## Selection of a crystal by band gap from crystals that contain sulfur

We sought, among 13 crystals that contain sulfur, a crystal with a band gap of 0.91 eV to within 0.07 eV. Candidates were calculated one after another with PBE using PySCF 2.15.1. All structures used here were relaxed beforehand with PBEsol. The following table gives the known mean atomic mass of each candidate.

| candidate | mean atomic mass (u) |
|---|---|
| CsK3S6 (Cm) | 44.26 |
| In2SeS (Pmn2_1) | 85.17 |
| LiS (P6_3/mmc) | 19.50 |
| SrHf2PbS6 (Amm2) | 84.42 |
| Al2SeS (Pmn2_1) | 41.25 |
| YInMoGeS8 (I-4m2) | 52.40 |
| Eu4Te2SeS (P4/mmm) | 121.76 |
| Zn5CdS6 (P3m1) | 52.64 |
| WS2 (Pnma) | 82.65 |
| SnPbSO2 (P4/mmm) | 77.99 |
| K5PS4Cl2 (Amm2) | 35.47 |
| Y2Nb2SeSN4 (P-6m2) | 53.07 |
| TaNbCu6S8 (P-42m) | 56.98 |

Earlier results establish a tendency within crystals that contain sulfur: those with a higher mean atomic mass mostly have a smaller band gap. The candidates were chosen with this in mind. We began with SnPbSO2, for which the band gap is 0.00 eV. With the value below the target, the search moved to YInMoGeS8, a crystal with a lower mean atomic mass (52.40 u), which gives 0.00 eV. The value lies below the target. The next candidate, LiS, has a lower mean atomic mass of 19.50 u and gives 0.96 eV. This crystal thus satisfies the target of 0.91 eV within the tolerance and is the one sought.